# Locating a prescribed density within a set of crystals that contain sulfur

We seek a crystal with a density of 2.66 g/cm³, within 0.10 g/cm³, among 12 crystals that contain sulfur. Each candidate is calculated in turn with PET-MAD-S 1.6, using UPET 0.3.1. The mean atomic mass of each candidate needs no new calculation. It is given in the table below.

| candidate | mean atomic mass (u) |
|---|---|
| Y2S3 (P-3m1) | 54.8 |
| Ta2S5 (I4/mmm) | 74.6 |
| CsW2S6 (Fd-3m) | 77.0 |
| Hg5Se2S3 (R3m) | 125.7 |
| CdPb3Te3S (Pmm2) | 143.6 |
| CdHgTeS (R3m) | 118.2 |
| BiSbS4 (P-6m2) | 76.5 |
| Pb2Se3S (Fmm2) | 113.9 |
| ScPb2PS6 (Fm-3m) | 68.3 |
| Ag2S (P4_32_12) | 82.6 |
| Cu3SbS4 (P1) | 55.1 |
| Al4P2S3 (P-6m2) | 29.6 |

The choice among candidates rests on a trend seen earlier for crystals that contain sulfur. There, a higher density mostly accompanies a higher mean atomic mass.

First, ScPb2PS6 is examined. Its density is 5.34 g/cm³.

Too high a value calls for a lower mean atomic mass. The candidate Al4P2S3, with 29.6 u, is calculated next and gives 2.61 g/cm³.

It meets the target of 2.66 g/cm³ within the tolerance. The search ends after two runs.